Which of 15 crystals of space group Pm has a Young's modulus of 95.3 GPa, within 2.0 GPa? We calculate the Young's modulus with Stillinger-Weber in LAMMPS, one candidate at a time.

The mean nearest-neighbour distance of each candidate is known from earlier calculations and is listed in the table below.

```
candidate	mean nearest-neighbour distance (Å)
Cd5TeSe3S	2.605
Zn2Cd2Te2SeS	2.541
Zn8Cd2TeSeS8	2.384
ZnCd2HgSe4	2.542
Zn7CdTe4Se2S2	2.505
Zn3CdTe2Se2	2.525
Cd10Te3Se5S2	2.616
Zn5CdHg2Te8	2.666
Zn6Te3Se2S	2.477
Cd2Hg2Te3S	2.669
Zn2Hg4Te3SeS2	2.545
Cd4Te2SeS	2.624
Zn4TeSeS2	2.412
Zn2Hg4Te3Se2S	2.568
Cd6Te3Se2S	2.640
```

The choice is guided by earlier results for crystals of space group Pm, in which a larger mean nearest-neighbour distance mostly goes with a lower Young's modulus.

Zn6Te3Se2S is the first candidate. Its result is 86.1 GPa.

This is too low, so we move to a crystal with a smaller mean nearest-neighbour distance: Zn4TeSeS2, with 2.412 Å. It gives 94.0 GPa.

This crystal therefore meets the target of 95.3 GPa, and the search is complete.